At which strain along [0001] under uniaxial stress does the volume per atom of EuPbTe2 (R-3m) come to 35.88 Å³, within 0.01 Å³? We settle this by calculations with PET-OMat-S in UPET. Calculations are available only at the following settings: -0.8, 0, +0.8 and +1.6 %.

A first calculation at 0 % yields 35.80 Å³. With the result too low, we can rely on a simple physical fact: stretching a crystal usually gives it more volume. The setting that this suggests next is +1.6 %, and it gives 35.96 Å³.

The last two runs, joined by a straight line, suggest about +0.80 %. We therefore try +0.8 %, the nearest available setting, which gives 35.88 Å³. That is close enough to the target of 35.88 Å³, and the search stops.

For reference, all of the runs discussed so far are collected in the following table in the order in which they were made.

```
strain (%)	volume per atom (Å³)
0	35.80
1.6	35.96
0.8	35.88
```